Objective: find the biaxial strain in the (11-20) plane at which the density of HgS (P3_221) reaches 8.14 g/cm³ within 0.02 g/cm³. Each run is an r2SCAN+D3(BJ) calculation in VASP 6.6.1. Runs are available only at the following settings: -1.5, -0.75, 0, +0.75 and +1.5 %.

The first run is made at 0 % and gives 8.00 g/cm³. As stretching a crystal usually lowers its density, a value that is too low indicates on which side to continue. The next run uses -1.5 % and yields 8.15 g/cm³. This is within the tolerance, and the search ends.